The aim is to find the biaxial strain in the (0001) plane at which the strain normal to the plane of La2O3 (P-3m1) comes to 2.0 %, within 0.4 %, using PBEsol calculations in VASP. Calculations can be carried out only at the following settings: -3, -1.5, +1.5 and +3 %.

A first run at -3 % yields 3.9 %.

At this stage the value is too high. Given that a crystal that is stretched in a plane usually gets thinner across it, -1.5 % is the setting to try next, and it gives 1.9 %. This meets the target of 2.0 % within the tolerance, and no further runs are needed after two runs.